The aim of this search is to find the biaxial strain in the (0001) plane at which the Fermi velocity of NiCu3 (R-3m) reaches 5.299 ×10⁵ m/s, within 0.020 ×10⁵ m/s. Each setting is checked by a calculation with PBEsol in Quantum ESPRESSO. No runs can be made between the listed settings, which are -2, -1, 0, +1 and +2 %.

Starting at 0 %, the workflow obtains 5.447 ×10⁵ m/s. This is too high, and a single run does not show which way the setting should move, so a second run follows at +1 %. It gives 5.372 ×10⁵ m/s. A linear estimate based on the last two runs gives about +2.0 %, and the run at the nearest available setting, +2 %, results in 5.299 ×10⁵ m/s. This meets the target within the allowed tolerance, and the search ends with three runs in total.

The following table gathers the runs from the preceding steps, kept in the order in which they were made.

```
strain (%)  mean Fermi velocity (×10⁵ m/s)
0                                    5.447
1                                    5.372
2                                    5.299
```